**Choosing the share of Nb replaced by W at which NbVC (P3m1) attains a required lattice parameter c**

We want the share of Nb replaced by W at which NbVC (P3m1) has a lattice parameter c of 4.673 Å, within 0.010 Å. To find it, runs are made with PET-OMat-S in UPET. Only the settings 0, 33.3, 66.7 and 100 % are available for calculation.

Starting at 33.3 %, we obtain 4.697 Å. That is too high, and one run does not show which way to go, so a second run is made at 100 %. It gives 4.593 Å. Between 33.3 % and 100 % the value passes through the target. A run at 66.7 %, within that range, gives 4.643 Å. The search ends without a setting that fits. Between 33.3 % and 66.7 %, which sit next to each other among the available settings, the results bracket 4.673 Å but both miss the tolerance. The nearer one is 33.3 %, giving 4.697 Å, and a straight-line estimate places the target at about 48 %.

Taken together, the runs form the table below, arranged in the order in which they were made.

| share replaced (%) | c (Å) |
|---|---|
| 33.3 | 4.697 |
| 100 | 4.593 |
| 66.7 | 4.643 |